# The density of InBN2 (P-4m2) as a function of strain along [001] under uniaxial stress

For InBN2 (P-4m2), we seek the strain along [001] under uniaxial stress that brings the density to 6.397 g/cm³, allowing a deviation of 0.005 g/cm³. The values come from VASP calculations with MS2. Calculations are available at -1.5, 0, +1.5 and +3 % and at no other settings.

The first run, at 0 %, gives 6.431 g/cm³. With the current result too high, the next step follows from the fact that stretching a crystal usually lowers its density. That step is +1.5 %, and its value is 6.396 g/cm³. Here the result agrees with the target of 6.397 g/cm³ to within the tolerance, and the search closes after two runs.